The goal is a volume per atom of 8.92 Å³ for CrMoCN (P3m1), within 0.03 Å³. We change the biaxial strain in the (0001) plane and calculate the volume per atom with PBEsol, using CP2K. Only the settings -2, -1, 0, +1 and +2 % can be used for the runs.

Run 1 is at 0 %. We get 9.07 Å³.
With -1 % we get 8.93 Å³. We chose this setting because the last value was too high and stretching a crystal usually gives it more volume.
This is within the tolerance, so the search ends.